# A search of crystals that contain niobium for a specified maximum zone-centre phonon frequency without LO shift

Using optB88-vdW in VASP, the maximum zone-centre phonon frequency without LO shift is calculated for one candidate after another, in order to find which of 9 crystals that contain niobium reaches 326.07 cm⁻¹ within 6.00 cm⁻¹.

The values of volume per atom from earlier calculations are collected in the following table.

\begin{tabular}{lrr}
\hline
candidate & structure & volume per atom (Å³) \\
\hline
NbC & rock salt & 11.49 \\
NbNiSi & half-Heusler & 15.21 \\
NbP & I4\_1md & 16.28 \\
TiNbAl2 & Heusler & 16.48 \\
TaNbW2 & Heusler & 16.97 \\
NbGe2 & I4/mmm & 16.63 \\
NbMo & CsCl type & 16.79 \\
TiNbMo2 & Heusler & 16.31 \\
NbMo2 & I4/mmm & 16.53 \\
\hline
\end{tabular}

The choice is guided by earlier results for crystals that contain niobium: where the volume per atom is larger, the maximum zone-centre phonon frequency without LO shift mostly takes a smaller value.

The first crystal calculated is TiNbMo2, with a result of 261.31 cm⁻¹.

As the value falls short of the target, the next candidate should have a smaller volume per atom. This is NbNiSi, at 15.21 Å³, which gives 290.55 cm⁻¹.

The value is too low. Taking NbC next, whose volume per atom is 11.49 Å³ and thus smaller, gives 515.36 cm⁻¹.

The search therefore ends without a match. On the evidence of the results so far and the rule that guided the search, the wanted crystal should have a volume per atom between 11.49 Å³ and 15.21 Å³, yet none of the untried candidates falls within that interval. The closest value obtained was that of NbNiSi, at 290.55 cm⁻¹.